## Finding a target effective hole mass among crystals that contain sulfur

Among 8 crystals that contain sulfur, which one has an effective hole mass of 0.93 mₑ, within 0.04 mₑ? I find out with PBEsol calculations in VASP 6.6.1, one crystal at a time.

Before starting, I list the band gap of the candidates, which earlier calculations have already provided.

<table>
<tr><th>candidate</th><th>structure</th><th>band gap (eV)</th></tr>
<tr><td>La4Se3SO2</td><td>Pmc2_1</td><td>1.72</td></tr>
<tr><td>MgPbS2</td><td>R-3m</td><td>0.71</td></tr>
<tr><td>Mg5ZnHg2Te4S4</td><td>P1</td><td>0.47</td></tr>
<tr><td>Zn4TeSe2S</td><td>I-42m</td><td>1.29</td></tr>
<tr><td>Na3AgS2</td><td>Ibam</td><td>2.22</td></tr>
<tr><td>ScAl2GaS6</td><td>R3</td><td>1.40</td></tr>
<tr><td>La8Se3S3N4</td><td>Pm</td><td>0.93</td></tr>
<tr><td>CsK3S6</td><td>Cm</td><td>1.32</td></tr>
</table>

I choose the candidates using a trend from earlier results: among crystals that contain sulfur, the effective hole mass is mostly larger where the band gap is larger.

For Zn4TeSe2S, the first candidate, I get an effective hole mass of 0.26 mₑ.

I need a higher value, so I go to a crystal with a larger band gap. For La4Se3SO2, with 1.72 eV, I get 0.90 mₑ.

This is the crystal I was looking for, so the search ends after two runs.